Tuning the lattice parameter a of Si7Ge4Sn (Cm) by share of Ge replaced by C

At which share of Ge replaced by C does Si7Ge4Sn (Cm) have a lattice parameter a of 14.750 Å? Tolerance 0.080 Å. Runs use PBEsol in VASP 6.6.1. We can compute at 0, 25, 50, 75 and 100 % and at no other settings.

Initial setting 75 %. Got 13.635 Å. Too low. One run does not show which way to go. Second run at 50 %: 13.758 Å. Closer, still short. Further to 25 %. Result: 14.175 Å. Still short of target. Pushed on to 0 %. Result is 14.697 Å. The result is within the tolerance. The search is finished after four runs.

Full list of runs, in sequence:

| share replaced (%) | a (Å) |
|---|---|
| 75 | 13.635 |
| 50 | 13.758 |
| 25 | 14.175 |
| 0 | 14.697 |